Which of the crystals that contain phosphorus has the wanted Young's modulus

Here, 11 crystals that contain phosphorus are candidates, and the task is to find one whose Young's modulus is 88.58 GPa, within 5.00 GPa. Young's modulus is calculated for each in turn with PET-OMat-S in UPET 0.3.1.

From earlier calculations, the formation energy is known for every candidate:

```
candidate	formation energy (eV/atom)
B2PN (P-4m2)	-0.3158
AlInAsP (Pmm2)	-0.3744
Al2Ga2Sb3P (Cmm2)	-0.1943
Al4PN3 (R3m)	-1.0097
Al3InP4 (P-43m)	-0.5201
Mn3Ru3AsP2 (P-6)	-0.4262
AlP (wurtzite)	-0.6259
AlGa3In4As4P4 (P1)	-0.3044
Cu3SbP (Pmm2)	0.0780
AlGa2AsP2 (I-4m2)	-0.4534
AlGa3In2P6 (Pm)	-0.3733
```

Guiding the choice here is a trend from earlier results for crystals that contain phosphorus, in which a higher formation energy mostly comes with a lower Young's modulus.

Starting with AlGa2AsP2, the Young's modulus comes out as 111.19 GPa. Too high. Next comes AlInAsP, whose formation energy is higher at -0.3744 eV/atom, and it gives 87.33 GPa. This matches the target of 88.58 GPa within the tolerance, and after two runs the crystal sought has been found.